Biaxial strain in the (001) plane as a control on the volume per atom of CdHg3Te2Se2 (Pm)

For CdHg3Te2Se2 (Pm), the question is which biaxial strain in the (001) plane yields a volume per atom of 29.5 Å³ within 0.1 Å³. Calculations with Stillinger-Weber, carried out in LAMMPS, provide the answer. No settings other than -3.6, -2.4, -1.2 and 0 % were considered in the runs.

We begin at −2.4 %, where the calculation yields 29.9 Å³.

The current value is too high, and the physics offers a clear guide here: stretching a crystal usually gives it more volume. Following this, the search turns to −3.6 %, where the value is 29.5 Å³.

The value falls within the tolerance, and the search stops here, having used two runs.